Finding a crystal with a given effective hole mass among crystals of four elements

Which of 13 crystals of four elements has an effective hole mass of 1.85 mₑ, within 0.07 mₑ? I calculate the effective hole mass with PBE in SIESTA, one candidate at a time. Before these calculations, I relaxed the crystal structures with LDA.

The minimum direct gap of each candidate is known from earlier calculations and is listed below.

| candidate | minimum direct gap (eV) |
|---|---|
| SiGeSnN4 (P2_1/m) | 2.02 |
| LaLuSc2O6 (P-3m1) | 3.13 |
| Ge2SnTe2Se (P3m1) | 0.33 |
| Sc2AlIn3N6 (C2/m) | 2.69 |
| Sr2NbGaO6 (P4/mmm) | 1.47 |
| Zn5CdHg2Se8 (Pm) | 0.67 |
| AlGa4As3P2 (R3m) | 1.20 |
| Sc2AlGaO6 (P-6m2) | 3.59 |
| ScAlInN3 (P3m1) | 2.29 |
| ZrHfNi2Sn2 (R3m) | 0.96 |
| Al4Sb2AsP (Ama2) | 0.96 |
| ZrTi2GeO8 (Cm) | 2.70 |
| ZrSnPb2O6 (R3m) | 3.01 |

Among crystals of four elements, a larger minimum direct gap has mostly gone with a larger effective hole mass in earlier results, and this guides my choice.

The search begins with Al4Sb2AsP. Its effective hole mass is 0.24 mₑ.

That is too low, so I take a crystal with a larger minimum direct gap next: LaLuSc2O6, whose minimum direct gap is 3.13 eV. It gives 2.05 mₑ.

Linear estimate from the last two runs: a minimum direct gap of about 2.89 eV. Of those left, ZrSnPb2O6 (3.01 eV) is nearest and gives 0.84 mₑ.

I did not find a suitable crystal. Based on the results and the guiding rule, the target of 1.85 mₑ calls for a minimum direct gap between 3.01 eV and 3.13 eV, and the candidates not yet computed all lie outside that range. Over three runs, the closest result was for LaLuSc2O6, with 2.05 mₑ.